For GaCuS2 (P3m1), we search for the biaxial strain in the (0001) plane that gives a volume per atom of 18.487 Å³, within 0.050 Å³, using PBEsol as implemented in VASP. We compute this quantity only at -2, -1, 0, +1 and +2 %.

A first calculation at +2 % gives 19.029 Å³.

With the current value too high, we turn to 0 %, because stretching a crystal usually gives it more volume. This run yields 18.497 Å³.

With this value inside the tolerance around the target of 18.487 Å³, the search concludes.